The target for Zn2TeSe (P-4m2) is a density of 5.443 g/cm³, within 0.007 g/cm³. The setting to find is the biaxial strain in the (100) plane, and Stillinger-Weber calculations in LAMMPS 22 Jul 2025 are used for it. The available settings are -1, -0.5, 0, +0.5 and +1 %, and no others.

The first run, at +1 %, gives 5.396 g/cm³. So far the result is too low. We know that stretching a crystal usually lowers its density. That points to +0.5 %, which gives 5.429 g/cm³. That step went the right way but not far enough, so the next run is further on, at 0 %. It gives 5.462 g/cm³. The search ends without a match. The target of 5.443 g/cm³ falls between the results for 0 % and +0.5 %, two neighbouring settings, and neither result is close enough. +0.5 % comes nearest with 5.429 g/cm³. Interpolating linearly puts the target at about +0.29 %.